Which biaxial strain in the (100) plane gives Cu3PSe4 (Pmn2_1) a strain normal to the plane of −0.816 % within 0.080 %? Calculations with r2SCAN in VASP answer this. The accessible settings are limited to -1, -0.5, +0.5 and +1 %.

At +0.5 %, the first calculation yields −0.395 %. The current value is too high. It is known that a crystal that is stretched in a plane usually gets thinner across it. Accordingly, +1 % comes next and yields −0.805 %. The tolerance is met, and the search concludes.